Reaching a set lattice parameter a in Ag (bcc) by changing the pressure

Target: a lattice parameter a of 3.20 Å for Ag (bcc), with a tolerance of 0.01 Å. We vary the pressure and calculate each case with r2SCAN in VASP. Only 0, 2.5, 5, 7.5 and 10 GPa are possible settings for a run here.

We start at 0 GPa and get 3.27 Å. We are too high at the moment. We know that pressure usually shortens the lattice parameters. That points to 2.5 GPa, which gives 3.24 Å.

The linear estimate from the last two runs is about 5.8 GPa. The nearest setting we can use is 5 GPa: 3.22 Å. A linear estimate through the last two runs points to about 7.5 GPa. We run the nearest setting, 7.5 GPa, and obtain 3.20 Å. That is inside the tolerance. No further runs are needed.

Here are all of those runs together, in the order we ran them.

```
pressure (GPa)  a (Å)
0                3.27
2.5              3.24
5                3.22
7.5              3.20
```